## Screening films with (110) faces that contain arsenic for a target electron affinity

To find a crystal among 14 films with (110) faces that contain arsenic with an electron affinity of 4.382 eV, within 0.040 eV, the candidates were calculated one by one with PBEsol, using VASP. Values of the mean nearest-neighbour distance for all candidates came from earlier calculations and are shown below.

```
candidate,crystal structure,film,mean nearest-neighbour distance (Å)
Al5As2P3(110),–,"10 Å, As at the surface",2.361
ZnNiAs2Te2(110),Pmn2_1,8.2 Å,2.448
AlAs(110),–,"8 Å, As at the surface",2.438
In2SbAs(110),–,"9 Å, As at the surface",2.699
Al7Sb2As5(110),–,"14 Å, Sb at the surface",2.466
Ti2Rh2AsP(110),–,"8 Å, P at the surface",2.421
Ga2SbAs(110),–,"9 Å, As at the surface",2.524
GaAs(110),zinc blende,10.1 Å,2.437
In5As2P3(110),–,"10 Å, As at the surface",2.539
Na2Mg2SbAs(110),Pmma,6.7 Å,2.776
Cd2As2O7(110),–,"11 Å, O at the surface",1.803
Ga2BiAs(110),–,"9 Å, As at the surface",2.556
Al2AsP(110),–,"8 Å, P at the surface",2.372
CdSnAs2(110),I-42d,4.3 Å,2.560
```

Earlier results for films with (110) faces that contain arsenic showed that those with a larger mean nearest-neighbour distance mostly had a smaller electron affinity, and this guided the choice of candidates. Starting with In5As2P3(110), the electron affinity was found to be 4.074 eV. To bring the value up, the search moved to a smaller mean nearest-neighbour distance: Al2AsP(110), with 2.372 Å, gave 4.416 eV. This was the crystal that had been sought, and the search ended there.